Reaching a target mean nearest-neighbour distance for GaS (single layer) by adjusting the biaxial strain in its plane

We want the mean nearest-neighbour distance of GaS (single layer) to equal 2.349 Å, within 0.002 Å. The setting we vary is the biaxial strain in its plane. Each run is an r2SCAN+SOC calculation in the unnamed plane-wave code. Only the following settings can be chosen for a run: 0, +1.2, +2.4 and +3.6 %.

We begin at 0 %. The first run gives 2.335 Å. The current value is too low. Here the physics helps, since stretching a crystal usually moves its atoms apart. The next setting is therefore +2.4 %. It gives 2.362 Å. A straight line through the two latest points crosses the target at roughly +1.2 %. So we go to +1.2 %, the nearest setting. This gives 2.348 Å. The result is close enough to the target of 2.349 Å. We can stop the search now.